The question was at which thickness of a film with (001) faces the mean nearest-neighbour distance of LaBi (rock salt) would reach 3.2356 Å, within 0.0007 Å, and we answered it with PBEsol calculations in VASP. Only the settings 9.8, 13.1, 16.4 and 19.7 Å are admissible for the calculations.

To begin with we ran at 16.4 Å, and the result was 3.2409 Å. The value was above the target, but a single point did not show the direction, so we tried 13.1 Å next and got 3.2355 Å. So we had hit the target within the tolerance and stopped.